This search looks for the pressure that brings the lattice parameter b of Ge2CO6 (C222) to 8.609 Å, with a tolerance of 0.007 Å, using PBE calculations run in CP2K 2026.2. The calculations are restricted to the following settings: 0, 2.5, 5 and 7.5 GPa.

A first calculation at 2.5 GPa gives a value of 8.561 Å. Because pressure usually shortens the lattice parameters, a result that is too low tells us which side of the range to try next. We therefore choose 0 GPa and obtain 8.611 Å. This is within the tolerance, and the search ends with two runs in total.